We have 13 crystals with the cubic Laves structure and want the one with a density of 15.55 g/cm³, allowing 0.30 g/cm³. The density is calculated with MACE-MPA-0 in MACE 0.3.16 for one candidate at a time.

For every candidate, the mean atomic mass is known in advance. Here are the values:

```
candidate  mean atomic mass (u)
KAs2                       63.0
NbZn2                      74.6
CaIr2                     141.5
ZrMo2                      94.4
TmAl2                      74.3
NbCr2                      65.6
ZrIr2                     158.6
ZrZn2                      74.0
V2W                        95.2
BaAl2                      63.8
MgCu2                      50.5
HfCo2                      98.8
LaAl2                      64.3
```

Earlier results tell us something useful here: among crystals with the cubic Laves structure, the density is mostly higher when the mean atomic mass is higher. The choice of candidates follows this trend.

We start with ZrMo2. Its density is 8.55 g/cm³. The result is below the target. We therefore pick a crystal with a higher mean atomic mass, ZrIr2 (158.6 u), and get 15.44 g/cm³. This is within the tolerance, so this crystal is the one we were looking for.